## Finding the share of Br replaced by Cl at which CsCaBr3 (cubic perovskite) reaches a target maximum zone-centre vibration frequency

For CsCaBr3 (cubic perovskite), the share of Br replaced by Cl is sought at which the maximum zone-centre vibration frequency comes to 240.29 cm⁻¹, with a tolerance of 3.00 cm⁻¹. Each run is a PBE calculation in VASP. Calculations are available only at 0, 16.7, 66.7, 83.3 and 100 %.

A first calculation at 100 % yields 257.86 cm⁻¹. A value that is too high at the extreme setting of the range leaves only one direction open. The search continued with 66.7 % and obtained 240.36 cm⁻¹. This meets the target 240.29 cm⁻¹ within the tolerance, and no further run is needed.